The aim is the share of Mg replaced by Cd at which the band gap of KMgF3 (cubic perovskite) comes to 9.5 eV, within 0.2 eV. The runs use HSEsol in VASP. All calculations use structures previously relaxed with r2SCAN. Calculations are available only at 0, 33.3, 66.7 and 100 %.

A first calculation at 66.7 % returns 6.1 eV.

One run cannot show the direction for a value below the target. A run at 33.3 % is added and gives 7.5 eV.

That moved toward the target but fell short, so the search continues to 0 %, which gives 9.5 eV.

The target is reached at 0 % with 9.5 eV, after three runs in total.